## Which of the films that contain arsenic has the ionisation energy we want

We're looking among 9 films that contain arsenic for one with an ionisation energy of 5.426 eV, to within 0.030 eV. We work through them one by one, using PBE in CP2K 2026.2. Before any of this, the crystal structures were relaxed using PBEsol. For each candidate, the band gap is already known from earlier calculations, as shown in the table.

| candidate | crystal structure | film | band gap (eV) |
|---|---|---|---|
| HfCdAs2O8(100) | I-4m2 | 3.4 Å | 2.00 |
| AlInAsP(11-20) | R3m | 6.1 Å | 0.54 |
| B3BiSbAs(11-20) | P3m1 | 7.3 Å | 0.30 |
| In3As2N(100) | Imm2 | 6.0 Å | 0.67 |
| InBAs2(11-20) | P3m1 | 3.8 Å | 0.92 |
| In3SbAsP(11-20) | P3m1 | 8.7 Å | 0.92 |
| GaInSbAs(11-20) | R3m | 6.5 Å | 0.21 |
| Al3Ga2As3P2(11-20) | R3m | 7.9 Å | 1.15 |
| GaInAs2(11-20) | R3m | 8.3 Å | 1.08 |

Looking at earlier results for films that contain arsenic, we see that a larger band gap usually comes with a higher ionisation energy. That tells us where to look.

First up is In3SbAsP(11-20): 4.863 eV. Too low. Next is Al3Ga2As3P2(11-20), whose band gap is larger at 1.15 eV, and it gives 5.412 eV. That's within the tolerance of the target, so we have found our crystal.